### Candidates among crystals that contain carbon for a wanted elastic constant C11

Here is how I searched 11 crystals that contain carbon for an elastic constant C11 of 440.53 GPa, within 20.00 GPa. The runs used SevenNet-0 in SevenNet 0.13.0, one candidate at a time.

The table lists the formation energy of every candidate. These values come from earlier calculations.

```
candidate              formation energy (eV/atom)
TiNb3CN3 (R3m)                            -1.0431
TiC (rock salt)                           -0.9270
ZrSi3C4 (P3m1)                            -0.1681
Hf3TiC3N (R3m)                            -1.1930
HfTi3CN3 (P4mm)                           -1.6059
Si2Sn2C (R3m)                              0.6262
Mn6GeSnC2 (P4/mmm)                        -0.1210
Ta6CN2 (P-31m)                            -0.8068
GePb4C3 (P-43m)                            1.3747
TaCrC2 (R-3m)                             -0.2244
Ti2Mo2SiC3 (P6_3/mmc)                     -0.4996
```

For crystals that contain carbon, earlier results show a clear trend. A higher formation energy usually means a lower elastic constant C11. So I picked candidates with that in mind.

The first run was for GePb4C3. It gave an elastic constant C11 of 85.61 GPa. The result was below the target. So I went to a lower formation energy and chose Ti2Mo2SiC3 (-0.4996 eV/atom). That gave 262.73 GPa. That falls short. A crystal with a lower formation energy should help, so I ran HfTi3CN3, whose formation energy is -1.6059 eV/atom. It gave 484.12 GPa. Drawing a straight line through the last two points gives a formation energy of roughly -1.3881 eV/atom. Hf3TiC3N, at -1.1930 eV/atom, is the nearest one left. It gave 433.44 GPa. This one fits, so I stopped here.